### WSiC2 (P6_3mc): search over biaxial strain in the (0001) plane for a target maximum zone-centre phonon frequency without LO shift

I want to find the biaxial strain in the (0001) plane at which the maximum zone-centre phonon frequency without LO shift of WSiC2 (P6_3mc) reaches 700.7 cm⁻¹, within 7.0 cm⁻¹, using PET-OMat-S calculations in UPET. Runs are possible at -1.5, 0, +1.5 and +3 % and at no other setting.

The first run, at 0 %, gives 758.6 cm⁻¹. Too high. With a single point I cannot tell the direction, so I tried −1.5 % as well and got 846.4 cm⁻¹. A straight line through the last two runs reaches the target at about +1.0 %. The nearest setting available is +1.5 %, which gives 728.4 cm⁻¹. Closer, but not there yet. Going further in the same direction, +3 % gives 696.6 cm⁻¹. Close enough to 700.7 cm⁻¹. Search done.